Which of 10 crystals of space group R3m has a mean nearest-neighbour distance of 2.556 Å, within 0.030 Å? We calculate the mean nearest-neighbour distance one candidate at a time with r2SCAN+rVV10 in VASP 6.6.1. The mean atomic mass of each candidate is already known:

| candidate | mean atomic mass (u) |
|---|---|
| PdBrCl | 73.92 |
| Ge2C3 | 36.26 |
| CsGeCl3 | 62.38 |
| MgZnBrN | 45.90 |
| GaIn4As5 | 90.36 |
| K4CdAsP | 53.53 |
| Mo3N2 | 63.17 |
| Al2SbP | 51.67 |
| MgCdTe2 | 97.98 |
| GeSnTeS | 87.75 |

Earlier results show a trend for crystals of space group R3m. A higher mean atomic mass usually comes with a larger mean nearest-neighbour distance. We choose candidates with this in mind.

For MgZnBrN, the first candidate, the mean nearest-neighbour distance is 2.281 Å. Since the result is too low, the next candidate has a higher mean atomic mass: Mo3N2, at 63.17 u, giving 2.155 Å. Mo3N2 goes the wrong way, against the rule of thumb. The mean atomic mass alone does not decide the result. Since the result is too low, the next candidate has a higher mean atomic mass: GaIn4As5, at 90.36 u, giving 2.576 Å. This is the crystal we wanted. We stop here.